**The mean nearest-neighbour distance of MgGeTe3 (Pm) as a function of share of Mg replaced by Zn: work so far**

At which share of Mg replaced by Zn does MgGeTe3 (Pm) reach a mean nearest-neighbour distance of 2.8080 Å, within 0.0040 Å? We settle this with PET-OMAD-S calculations done in UPET. The available settings are 0, 25, 50, 75 and 100 %, and any answer must come from this list.

The search begins at 25 %, with a result of 2.7782 Å.

The result falls short of the target, but one run alone cannot show which way to move. We therefore ran 0 %, which gives 2.8080 Å.

That result falls inside the tolerance, and the search ends after two runs.